# Choosing the thickness of a film with (11-20) faces to tune the minimum direct gap of ZnBeO2 (P3m1)

At which thickness of a film with (11-20) faces does the minimum direct gap of ZnBeO2 (P3m1) reach 2.429 eV, within 0.010 eV? Calculations with optB86b-vdW in VASP answer this. These calculations use structures relaxed with PBE. No setting other than 4.5, 5.9, 7.4 and 8.9 Å can be run.

Starting at 8.9 Å, we obtain 2.378 eV.

Since the first run was already at an end of the range and came out too low, all remaining settings lie on one side. 7.4 Å is next and gives 2.430 eV.

This lies close enough to the target of 2.429 eV, and the search is complete after two runs.